The biaxial strain in the (001) plane at which Co6Pd (C2/m) reaches a target volume per atom

At which biaxial strain in the (001) plane does the volume per atom of Co6Pd (C2/m) come to 11.193 Å³, within 0.020 Å³? Calculations with PBEsol in VASP are used to answer this. Calculations are available only at the following settings: -2.4, -1.2, 0, +1.2 and +2.4 %.

At 0 %, the first run yields 11.053 Å³. As the result to date is too low, and because stretching a crystal usually gives it more volume, the search moves to +1.2 %. This gives 11.181 Å³. The result agrees with the target of 11.193 Å³ within the tolerance, so the search stops here.